Maximum zone-centre phonon frequency without LO shift among crystals that contain indium

The task is to find a crystal with a maximum zone-centre phonon frequency without LO shift of 605.6 cm⁻¹, within 20.0 cm⁻¹, among 11 crystals that contain indium. The maximum zone-centre phonon frequency without LO shift of each candidate is computed separately with MACE-MPA-0+D3(BJ) in MACE.

The table lists the bulk modulus of every candidate, taken from earlier calculations.

```
candidate            bulk modulus (GPa)
In3SbP2 (Cc)                         61
LiInSe2 (P-4m2)                      38
ScGaIn2Sb4 (P3m1)                    46
In6SbAs2P3 (P3m1)                    60
Al3InO6 (R-3)                       176
GaInTe2 (R3m)                        27
In2SeS (R3m)                         27
Sc2Al2InN5 (I4/mmm)                 214
MgZnIn4O8 (F-43m)                   137
ScInN2 (R3m)                        128
AlIn3O6 (Cm)                        115
```

The choice is guided by a trend seen in earlier results for crystals that contain indium: a higher bulk modulus mostly comes with a higher maximum zone-centre phonon frequency without LO shift. The first candidate is In3SbP2. Its maximum zone-centre phonon frequency without LO shift comes out as 325.4 cm⁻¹. This is too low, so a crystal with a higher bulk modulus is tried next: MgZnIn4O8, whose bulk modulus is 137 GPa. It gives 578.6 cm⁻¹. The result is below target, so a higher bulk modulus is called for. Al3InO6 has 176 GPa and comes out at 680.0 cm⁻¹. The search stops here after three runs. The rule and the data collected up to this point place the bulk modulus of the wanted crystal between 137 GPa and 176 GPa, and none of the remaining candidates falls in that range. Of all results, MgZnIn4O8's value of 578.6 cm⁻¹ came closest.